The question: at which share of Y replaced by Pb does the maximum zone-centre vibration frequency of YS (rock salt) reach 204.1 cm⁻¹, within 9.0 cm⁻¹? Calculations with PBEsol in VASP answer it. Only the settings 0, 25, 50, 75 and 100 % are open to us.

The first run, at 25 %, gives 258.2 cm⁻¹.
The value lies above the target. One point does not fix the direction. So we try 75 % next, which gives 170.9 cm⁻¹.
By a linear estimate, the target lies at about 56 %. The nearest setting available is 50 %, which yields 208.8 cm⁻¹.
This meets the target within the tolerance. The search took three runs.